**Screening crystals of three elements by band gap**

Goal: a band gap of 1.58 eV, within 0.20 eV, among 9 crystals of three elements. Method: HSEsol in the unnamed code, applied to one candidate after another. Structure relaxation was done separately, with LDA. The mean atomic mass is available for all candidates:

```
candidate  structure  mean atomic mass (u)
Sc3Ga2N5        R-3m                  34.4
ZnBe5O6           Cm                  17.2
Sc3In2N5        R-3m                  43.5
Sc2Te2Se       I-4m2                  84.8
Ga3InSb4         R3m                 101.4
MgCo2O4         Cmcm                  29.5
GaAlAs2        P-4m2                  61.6
MgSiO3           R-3                  20.1
BaTiO3          Amm2                  46.6
```

We know something from earlier results. In crystals of three elements, the band gap is mostly smaller when the mean atomic mass is higher. The search uses this.

1. First candidate: ZnBe5O6, with a band gap of 6.51 eV.
2. The result is too high. GaAlAs2 has a higher mean atomic mass, namely 61.6 u. It comes out at 1.88 eV.
3. The last result is too high. So the next candidate has a higher mean atomic mass: Sc2Te2Se, at 84.8 u. It gives 0.00 eV.

The search ends here without a match. From the results so far and the rule that guided the search, the wanted crystal should have a mean atomic mass between 61.6 u and 84.8 u. None of the untried candidates has a mean atomic mass in that range. The closest result was that of GaAlAs2, at 1.88 eV.